The aim is to locate the strain along [001] under uniaxial stress for which Na2MgSe2 (Ibam) has a minimum direct gap of 3.206 eV, accurate to 0.004 eV, and VASP calculations at the LAK level serve this purpose. The geometries entering these calculations stem from an earlier relaxation with PBEsol. It should be kept in mind that the available settings are limited to -2.4, -1.2, 0, +1.2 and +2.4 %.

The search begins at 0 %, where the result is 3.184 eV. The first value undershoots, and to learn which way to proceed a run at +2.4 % is added, which gives 3.145 eV.

A straight line through the last two runs reaches the target at about −1.4 %, and the nearest available setting, −1.2 %, gives 3.204 eV. This lies within the tolerance, and the search ended there.